Calculations with PBE+D3(BJ) in GPAW, one candidate at a time, look for a maximum atomic spin moment of 0.92 μB within 0.04 μB among 11 crystals that contain tellurium.

Earlier calculations give the volume per atom of each candidate:

| candidate | volume per atom (Å³) |
|---|---|
| VWTe2S2 (P-6m2) | 20.072 |
| TiReTe2S2 (P-6m2) | 19.942 |
| CrGeTe3 (R-3) | 26.497 |
| VInTe4 (P-6m2) | 26.734 |
| NbVTeS3 (P3m1) | 19.270 |
| VGaTe4 (P-6m2) | 24.805 |
| ScVTe4 (P-6m2) | 25.969 |
| VMoTeS3 (P3m1) | 18.271 |
| VSnTe2S2 (P-6m2) | 22.535 |
| Re4Te3Se2S3 (P3m1) | 19.709 |
| VAlTe4 (P-6m2) | 25.022 |

For crystals that contain tellurium, earlier results link a larger volume per atom mostly to a larger maximum atomic spin moment. The choice of candidates follows this. Re4Te3Se2S3 first. Its maximum atomic spin moment comes out as 0.41 μB. Below the target, so a larger volume per atom is tried next. VSnTe2S2, at 22.535 Å³, gives 0.84 μB. Since the result falls short, the next pick has a larger volume per atom: VGaTe4 at 24.805 Å³, yielding 0.73 μB. Against the rule of thumb, the result for VGaTe4 moved away from the target. Volume per atom alone does not decide it. Search continues. Since the target is undershot, the next candidate is ScVTe4, whose volume per atom is larger at 25.969 Å³, and it returns 0.92 μB. Match found after four runs: this crystal meets 0.92 μB within tolerance.